Identifying a crystal with a specified shear modulus among crystals that contain gallium

Among 15 crystals that contain gallium, a crystal is sought whose shear modulus lies within 4.00 GPa of 41.89 GPa. The shear modulus is obtained candidate by candidate from PET-OMat-S calculations in UPET 0.3.1.

Earlier calculations provide the mean nearest-neighbour distance for every candidate, as set out in the following table.

```
candidate       structure  mean nearest-neighbour distance (Å)
Al3Ga3Bi2SbAs3         Cm                               2.5564
Ga2In2BiAs3          P3m1                               2.6241
Al3Ga3CoNiPt2          Pm                               2.4811
GaIn2Sb2As         Pmn2_1                               2.6566
Ga2BSbAs2              Cm                               2.2822
Al2GaBN4              I-4                               1.7390
AlGa4As3P2          I-4m2                               2.4333
Ga4InSb2As3          Imm2                               2.5740
Ga5InSb2AsP3           Pm                               2.4615
AlGa10InSb8As4         P1                               2.5873
AlGa5N6                Cm                               1.9447
SrZrGa2Pb2           Amm2                               2.9680
Ga3InBBi5             R3m                               2.7006
AlGa3In2Sb4As2         Cm                               2.6321
ScAlGa2N4           P-4m2                               1.9730
```

The choice among the candidates draws on earlier results for crystals that contain gallium, in which those with a larger mean nearest-neighbour distance mostly have a lower shear modulus. The search started from Al2GaBN4, for which the calculated shear modulus is 145.67 GPa. Since the value exceeds the target, the next candidate was chosen with a larger mean nearest-neighbour distance. This is Ga2In2BiAs3, at 2.6241 Å, and the result was 17.67 GPa. Joining the last two results by a straight line gives a mean nearest-neighbour distance of about 2.4566 Å for the target. Among those left, Ga5InSb2AsP3 (2.4615 Å) is nearest, and its result was 35.63 GPa. From a linear estimate through the last two points, a mean nearest-neighbour distance of about 2.4048 Å is expected to meet the target. AlGa4As3P2, with 2.4333 Å, lies closest, and it gave 41.48 GPa. The result matches the target of 41.89 GPa, so this is the crystal that was looked for.